This search determines the strain along [0001] under uniaxial stress that brings the c-axis lattice thermal conductivity at 300 K of CaZn2P2 (P-3m1) to 4.96 W/(m K) (tolerance 0.04 W/(m K)). Each run is a PBEsol calculation in VASP. Runs are available only at -3, -2, -1 and 0 %.

Run 1 at -1 %: 5.28 W/(m K). The result is above the target. To learn the direction, a run at 0 % follows, which gives 4.95 W/(m K). The search is complete after two runs, since this value is within the tolerance.